# Which pressure gives SrSnS3 (R3m) the lattice parameter a we want?

The goal is to find the pressure that brings the lattice parameter a of SrSnS3 (R3m) to 3.99 Å, with a tolerance of 0.01 Å. Each run is a rev-vdW-DF2 calculation in VASP 6.6.1. You can only run the calculation at the following settings: 0, 1.5, 3, 4.5 and 6 GPa.

At 0 GPa, the first calculation gives 4.06 Å. At this point the result is too high, and pressure usually shortens the lattice parameters. The search therefore continues with 1.5 GPa, which yields 4.02 Å. Drawing a straight line through the last two results, we expect the target at about 2.6 GPa. We run at the closest available setting, 3 GPa, and get 3.99 Å. This lies within the tolerance of the target, so no further runs are needed.